Sought among 9 crystals that contain aluminium: a minimum direct gap of 3.776 eV, within 0.100 eV. Candidates are calculated one at a time with HSE06 in VASP. Geometries come from a relaxation with LDA. The candidates with their known mean atomic mass:

| candidate | structure | mean atomic mass (u) |
|---|---|---|
| Al3BSb4 | P-4m2 | 72.3 |
| AlAgSeS | R3m | 61.5 |
| GaAlP2 | P3m1 | 39.7 |
| Sc2AlBiO6 | R3 | 42.2 |
| InAlN2 | R-3m | 42.5 |
| AlSb | wurtzite | 74.4 |
| ScAl2InAs4 | P3m1 | 64.2 |
| Al2SbAs | R3m | 62.7 |
| Al3InN4 | Pm-3m | 31.5 |

For crystals that contain aluminium, earlier results link a higher mean atomic mass mostly to a smaller minimum direct gap. The choice of candidates follows this.

First candidate: Sc2AlBiO6, 4.145 eV. The value is above the target, so the next candidate has a higher mean atomic mass. This is AlAgSeS (61.5 u), which gives 0.472 eV. The last two results, joined linearly, point to a mean atomic mass of about 44.1 u. Of those left, InAlN2 is closest (42.5 u). Result 3.760 eV. This crystal is the one looked for, and the search ends here.